Si4Ge5Sn (R3m): adjusting the biaxial strain in the (0001) plane to reach a given mean nearest-neighbour distance

We want to know the biaxial strain in the (0001) plane for which the mean nearest-neighbour distance of Si4Ge5Sn (R3m) comes to 2.432 Å within 0.001 Å. Calculations with PBE, carried out in Quantum ESPRESSO 7.5, will tell us. Keep in mind that runs are available only at -3, -2, -1 and 0 %, so the answer has to be one of these values.

The first calculation, at 0 %, yields 2.441 Å. Our current result is too high, and we know that stretching a crystal usually moves its atoms apart. This tells us which side of the range to search, and the next run, with −2 %, gives 2.431 Å. Since the value now falls within the tolerance, no further runs are needed, and the search finishes after two runs.